Among 15 crystals of space group P4/mmm that contain ruthenium, one with a maximum zone-centre phonon frequency without LO shift of 342.6 cm⁻¹, within 6.0 cm⁻¹, was sought. The maximum zone-centre phonon frequency without LO shift was calculated for one candidate at a time with UPET at the PET-OMAD-S level.

The following table lists the candidates together with their known mean atomic mass.

| candidate | mean atomic mass (u) |
|---|---|
| TaAlRu2 | 103 |
| NbRu2Mo | 98 |
| TiAl2Ru3 | 68 |
| AlGaRu2 | 75 |
| TaCo2Ru | 100 |
| NiRu | 80 |
| NiPt2Ru | 137 |
| TiNbAl2Ru4 | 75 |
| Al2CuRu | 55 |
| MgRu | 63 |
| ScHfRu2 | 106 |
| TiRu6W | 105 |
| CuRu | 82 |
| Ti2NbRu3 | 82 |
| Ga2CoRu | 75 |

The selection is guided by earlier results for crystals of space group P4/mmm that contain ruthenium, in which a higher mean atomic mass mostly went with a lower maximum zone-centre phonon frequency without LO shift.

The search was started with NiPt2Ru. Its maximum zone-centre phonon frequency without LO shift was found to be 223.0 cm⁻¹. The value falls short of the target. Accordingly, NbRu2Mo, whose mean atomic mass is lower at 98 u, was calculated next and yielded 212.2 cm⁻¹. For NbRu2Mo, the deviation from the target increased, in contradiction to the rule of thumb. Factors other than the mean atomic mass must contribute, and further candidates were considered. A result below the target was obtained, so Al2CuRu was selected, having a lower mean atomic mass of 55 u. The calculation gave 407.2 cm⁻¹. A linear estimate from the last two results indicated a mean atomic mass of about 69 u. The nearest remaining candidate, TiAl2Ru3 (68 u), yielded 344.2 cm⁻¹. This crystal meets the tolerance and is recorded as the result of the search, which required four runs.